**Target band gap for C (diamond): search over the shear strain between [110] and [001]**

This section finds the shear strain between [110] and [001] that gives C (diamond) a band gap of 5.20 eV. The tolerance is 0.01 eV. G0W0@PBE calculations in VASP 6.6.1 are used. Before these calculations, all structures had been relaxed with PBEsol. Runs are possible only at 0, +1.5, +3 and +4.5 %.

We start at 0 %. The result is 5.44 eV. The starting setting was at the edge of the range, and its value is too high. So the search can only move one way. Next is +3 %, with a result of 5.32 eV. The step helped but was not enough. A run further on, at +4.5 %, gives 5.21 eV. This lies within the tolerance. The search stops here, after three runs.